For Zr3GeO8 (Pmmm), the mean nearest-neighbour distance depends on the strain along [010] under uniaxial stress. This search finds the strain along [010] under uniaxial stress that gives a mean nearest-neighbour distance of 2.0455 Å, within 0.0009 Å. The calculations are done with LAK in VASP. Runs are possible only at the following settings: 0, +1, +2 and +3 %.

The starting setting is 0 %. The calculated value there is 2.0375 Å. The current value is too low. It is known that stretching a crystal usually moves its atoms apart. The search therefore moves to +1 %, which gives 2.0455 Å. This value lies within the tolerance. The search is complete after two runs.